### Strain along the line at right angles to a shortest lattice vector under uniaxial stress as a control parameter for the minimum direct gap of GaIn3Te2Se2 (single layer)

The strain along the line at right angles to a shortest lattice vector under uniaxial stress at which the minimum direct gap of GaIn3Te2Se2 (single layer) reaches 1.23 eV, within 0.01 eV, was determined from LDA calculations performed with PySCF. The structures used here were obtained from a preceding relaxation with PBEsol. The available settings are restricted to -2, -1, 0, +1 and +2 %.

At -2 %, a value of 1.25 eV was obtained.
The first run sat at the edge of the available settings and exceeded the target. The search therefore moved inward to 0 %, where the result was 1.21 eV.
A straight line through the last two runs reaches the target at about -1.0 %. The nearest available setting, -1 %, gave 1.23 eV.
The deviation from the target of 1.23 eV is smaller than the tolerance, and the search was stopped at this point.